Matching a target minimum direct gap in SiO2 (rutile) through the strain along [100] under uniaxial stress

Which strain along [100] under uniaxial stress brings the minimum direct gap of SiO2 (rutile) to 8.013 eV, give or take 0.020 eV? The calculations below, done with G0W0@PBE in ABINIT 10.8.3, settle it. Before these runs, all structures were relaxed with PBEsol. Settings other than -3, -1.5, 0, +1.5 and +3 % could not be run, so only those values are covered.

I began at 0 % and got 7.903 eV. To see which way to go from a value that is too low, a second run at −1.5 % is needed. It gives 8.002 eV. With that, the target is met within tolerance and no further runs are needed.